Which biaxial strain in the (001) plane gives ScAl2InN4 (I-4) the wanted birefringence

At which biaxial strain in the (001) plane does the birefringence of ScAl2InN4 (I-4) reach -0.047, within 0.001? We answer this with PBEsol calculations in Quantum ESPRESSO 7.5. Settings available for runs: -3, -2, -1 and 0 %. Intermediate values are not covered.

The first run, at 0 %, gives -0.055.

-2 % is tried next and gives -0.050. It was the only direction left, because the first run used an extreme setting and its value was too low.

A straight line through the last two runs reaches the target at about -3.2 %. The nearest available setting is -3 %, which gives -0.045.

Between -3 % and -2 % there is no further setting, and the target -0.047 lies between their results. Neither is within the tolerance. The closest result is -0.045, from -3 %. Interpolating linearly, the target would be met at about -2.6 %.